Target: an effective hole mass of 1.242 mₑ, within 0.060 mₑ. Candidates: 14 crystals of space group I-42m. Method: PBE in VASP 6.6.1, one candidate per run.

Values of band gap for each candidate, from earlier calculations, are listed below.

| candidate | band gap (eV) |
|---|---|
| Zr2HfSnO8 | 3.6 |
| LuYAl2O6 | 3.8 |
| SrZrAl2O6 | 2.8 |
| Ba4HCl4F3 | 4.3 |
| SrSn2PbO6 | 1.4 |
| BaLi2SnSe4 | 1.6 |
| CaZrAl2O6 | 2.8 |
| NaScHf2O6 | 3.1 |
| Zr3HfS8 | 1.0 |
| BaZrAl2O6 | 3.0 |
| SrCaZr2O6 | 3.8 |
| Sc2ZnSe4 | 2.1 |
| ZnGa2Se4 | 1.0 |
| ZrHf2TiO8 | 3.3 |

Among crystals of space group I-42m, a larger band gap has mostly been found together with a larger effective hole mass in earlier results. This trend is used to select candidates. First run: Zr2HfSnO8, with an effective hole mass of 1.642 mₑ. Since the value is above the target, ZrHf2TiO8 is chosen next for its smaller band gap of 3.3 eV. It yields 1.661 mₑ. The result for ZrHf2TiO8 does not follow the trend in band gap. The search is continued with this in mind. Since the value is above the target, BaZrAl2O6 is chosen next for its smaller band gap of 3.0 eV. It yields 1.021 mₑ. A straight line through the last two results puts the target at a band gap of about 3.1 eV. Of the remaining candidates, NaScHf2O6 comes nearest (3.1 eV), and it gives 1.248 mₑ. The crystal therefore matches the target, and no further candidates are needed.